Which of the crystals of space group Pm that contain silicon has the density we need

Here is how I searched 10 crystals of space group Pm that contain silicon for a density of 9.13 g/cm³, to within 0.30 g/cm³. Each candidate was calculated separately with PBEsol in the unnamed plane-wave code. The mean atomic mass is already known for every candidate, and I list it below.

| candidate | mean atomic mass (u) |
|---|---|
| Pd3PtSi4 | 78 |
| Si4Ge3Sn4C5 | 54 |
| Ti2Pt2Si3Ge | 80 |
| Si4GeSnN8 | 30 |
| TaNi6Ir2Si3 | 83 |
| Ti2PdIrSi4 | 63 |
| ZrNbW2Si4 | 83 |
| Ni5Pd3Si2Ge6 | 69 |
| CoIr3Si4 | 93 |
| HfSi4CN8 | 30 |

Earlier results for crystals of space group Pm that contain silicon show that those with a higher mean atomic mass mostly have a higher density, so I used that to guide my choice. I started with Si4GeSnN8, whose density came out at 4.22 g/cm³. Too low. Next I took Ni5Pd3Si2Ge6, whose mean atomic mass is higher (69 u), and got 8.27 g/cm³. A straight line through the last two results puts the target at a mean atomic mass of about 77 u. Of the crystals left, Pd3PtSi4 comes nearest (78 u), and it gave 8.89 g/cm³. So this is the crystal I was looking for, and I stopped after three runs.